## The density of crystals that contain nitrogen: a targeted search

Which of 11 crystals that contain nitrogen has a density of 3.45 g/cm³, within 0.20 g/cm³? The density was calculated for one candidate at a time with PW91 in SIESTA 5.4.2. The table below lists the mean atomic mass of each candidate, which is already known.

| candidate | mean atomic mass (u) |
|---|---|
| ZrHfTi4N6 (C2/m) | 45.44 |
| TiNbN2 (R-3m) | 42.20 |
| LaVN2F2 (Imma) | 42.64 |
| Si5GeN8 (I-4) | 23.22 |
| K10IN3 (P-6m2) | 39.99 |
| B2SbN (R3m) | 39.35 |
| InBN2 (R3m) | 38.41 |
| ScGa2B3N6 (P3m1) | 25.07 |
| Sr6AlInN6 (P-6) | 53.68 |
| TiTaCN (R3m) | 63.71 |
| Li2MnN2 (P-3m1) | 19.37 |

In earlier results for crystals that contain nitrogen, crystals with a higher mean atomic mass have mostly shown a higher density. This observation is used to choose among the candidates. For K10IN3, the first candidate, the calculated density is 1.80 g/cm³. To raise the result, a candidate with a higher mean atomic mass is needed. ZrHfTi4N6, at 45.44 u, gives 7.16 g/cm³. Linear estimate from the last two results: a mean atomic mass of about 41.67 u. The closest remaining candidate is TiNbN2, at 42.20 u. It gives 6.82 g/cm³. No untried candidate has a mean atomic mass in the range from 39.99 u to 42.20 u, which is where the results so far and the guiding rule place the wanted crystal. The search therefore stops here. The nearest value obtained was 1.80 g/cm³, for K10IN3.